At which biaxial strain in the (11-20) plane does the density of NiAuPdSn (P3m1) come to 10.694 g/cm³, within 0.009 g/cm³? We answer this with PBE calculations in SIESTA 5.4.2. Calculations can be run at -3, -2, -1 and 0 % and at no other settings.

At 0 %, the first run gives 10.645 g/cm³. So far the result is too low, and stretching a crystal usually lowers its density. The search therefore moves to -2 %, giving 10.752 g/cm³. A straight line through the last two runs reaches the target at about -0.9 %. The nearest available setting, -1 %, gives 10.693 g/cm³. The result meets the target of 10.694 g/cm³ within tolerance, and the search is complete.